**Searching crystals that contain zirconium for a crystal with a wanted band gap**

Among 13 crystals that contain zirconium, we look for a band gap of 3.7 eV, allowing 0.1 eV. Candidates are calculated one after another with PBEsol in GPAW. The mean atomic mass is already known for each candidate and is listed below.

```
candidate    structure  mean atomic mass (u)
ZrTaCN             R3m                 74.55
MgZrGaRu         F-43m                 71.58
ZrHfS4            Pmmn                 66.33
ZrHfGe2O6         Pmm2                 51.10
Zr2GaSb           Amm2                 93.48
ZrHfMo4O16        C2/m                 41.34
CaZrCu2S4           Pc                 48.33
Sr2ZrHfO6         C2/m                 54.09
ZrTaSiGe          Pmm2                 93.22
Ba3Zr2HfO9        Cmmm                 61.13
ZrSiGe2          P-4m2                 66.14
ZrHfO4         P-42_1m                 55.62
ZrHfTiPdSi4         Pm                 67.04
```

Since earlier results for crystals that contain zirconium mostly pair a higher mean atomic mass with a smaller band gap, we choose candidates accordingly. Our first calculation, for ZrTaSiGe, yields 0.0 eV. The value is too low, and ZrHfO4, having a lower mean atomic mass of 55.62 u, is therefore examined. It gives 3.8 eV. This crystal is the one we were looking for, and the search ends here after two runs.